Which of 15 point defects in crystals that contain indium has a defect formation energy of -0.941 eV, within 0.200 eV? The defect formation energy is calculated for one candidate at a time with PBEsol in GPAW 26.7.0. The maximum shift of a host atom of each candidate has been calculated before. The table that follows reports these results.

| candidate | crystal structure | defect | max. shift of a host atom (Å) |
|---|---|---|---|
| InTlS2 | R-3m | Tl vacancy, cell of 27 atoms | 0.090 |
| LuInAu2 | Heusler | Lu vacancy, cell of 31 atoms | 0.327 |
| AlIn5As6 | P3m1 | Al-on-As antisite (site 4 of 6), cell of 36 atoms | 0.087 |
| NaInSe2 | R-3m | H interstitial, cell of 29 atoms | 0.356 |
| AlInP2 | P-4m2 | P vacancy, cell of 31 atoms | 0.484 |
| VInC2 | R3m | F interstitial, cell of 29 atoms | 0.276 |
| AlGaInAs3 | Imm2 | Li interstitial, cell of 31 atoms | 0.075 |
| InB2AsP2 | I-4m2 | B-on-P antisite, cell of 30 atoms | 0.308 |
| Nb6InSn | Pm-3 | Sn-on-In antisite, cell of 32 atoms | 0.009 |
| KGa2In2 | I4/mmm | K-on-In antisite, cell of 25 atoms | 0.295 |
| InCuSeS | Pmm2 | Cu vacancy, cell of 31 atoms | 0.147 |
| Al5InAs6 | Cm | Li interstitial, cell of 25 atoms | 0.110 |
| Al3InP4 | P-43m | In-on-P antisite, cell of 32 atoms | 0.242 |
| InCuSe2 | I-42d | Cu vacancy, cell of 31 atoms | 0.117 |
| LiInTe2 | P3m1 | In-on-Te antisite (next to 3 In and 1 Li), cell of 36 atoms | 1.069 |

The choice is guided by a trend seen in earlier results for point defects in crystals that contain indium. In these, the defect formation energy is mostly higher where the maximum shift of a host atom is larger. For the H interstitial in NaInSe2, the first candidate, the calculation yields 1.142 eV. Too high a result points to a crystal with a smaller maximum shift of a host atom. The choice is the Sn-on-In antisite in Nb6InSn, with 0.009 Å. It yields -0.804 eV. With this result the target is met within the tolerance. This crystal is the answer, and the search took two runs.